This record addresses the following question: which of 9 films that contain cobalt has a net spin moment per atom of 2.28 μB, within 0.08 μB? The net spin moment per atom is calculated for one candidate at a time with PBEsol in SIESTA.

Values of mean nearest-neighbour distance from earlier calculations are available for all candidates and are shown here.

| candidate | crystal structure | film | mean nearest-neighbour distance (Å) |
|---|---|---|---|
| CoPt(110) | – | 8 Å, Co at the surface | 2.533 |
| Mn2CoAu(110) | P4/mmm | 4.2 Å | 2.451 |
| Co4Ni(001) | C2/m | 10.5 Å | 2.395 |
| CoCu2(001) | I4/mmm | 5.5 Å | 2.454 |
| Fe2Co(100) | Fmmm | 5.6 Å | 2.334 |
| AlCoCu(110) | half-Heusler | 3.9 Å | 2.375 |
| FeCoNi(11-20) | P3m1 | 3.7 Å | 2.322 |
| CoPt2Mo(110) | – | 8 Å, Mo at the surface | 2.583 |
| Mn2Fe3Co5(010) | – | 10 Å, Mn at the surface | 2.397 |

Among films that contain cobalt, a larger mean nearest-neighbour distance has mostly gone with a smaller net spin moment per atom in earlier results, and the search uses this as a guide.

The search starts with CoPt(110), which gives 1.16 μB. This result is too low. A crystal with a smaller mean nearest-neighbour distance is therefore next. This is Mn2CoAu(110), with a mean nearest-neighbour distance of 2.451 Å. It gives 2.31 μB. The search therefore ends with this crystal, having required two runs in total.